**Which of the crystals of space group R-3 has the wanted density**

The task is to find, among 11 crystals of space group R-3, one with a density of 9.6 g/cm³ ± 0.2 g/cm³. Candidates are calculated one by one with PBEsol in the unnamed plane-wave code. The mean atomic mass of each candidate is listed below. These values are already known.

| candidate | mean atomic mass (u) |
|---|---|
| KSbO3 | 42 |
| NiAuF6 | 46 |
| MgHfSe3 | 88 |
| La2MnGaO6 | 50 |
| MnNiF6 | 28 |
| PdPt3Se8 | 110 |
| LiSbO3 | 35 |
| NaSbO3 | 39 |
| Ba2InSbO6 | 61 |
| CuAu5Sn6 | 147 |
| NaNbO3 | 33 |

Among crystals of space group R-3, those with a higher mean atomic mass mostly have a higher density. Earlier results show this. The search uses it.

1. First comes La2MnGaO6, with a density of 7.1 g/cm³.
2. The value is too low. So the next pick is MgHfSe3, whose mean atomic mass is higher, at 88 u. It gives 6.2 g/cm³.
3. The result for MgHfSe3 moved away from the target, against the rule of thumb. So the mean atomic mass is not all that counts. The search goes on. Since the result was too low, CuAu5Sn6 was chosen next for its higher mean atomic mass of 147 u. A value of 11.1 g/cm³ was obtained.
4. The result lies above the target. Next is PdPt3Se8, with a lower mean atomic mass of 110 u. It gives 9.5 g/cm³.

This crystal matches the target. The search ends after four runs.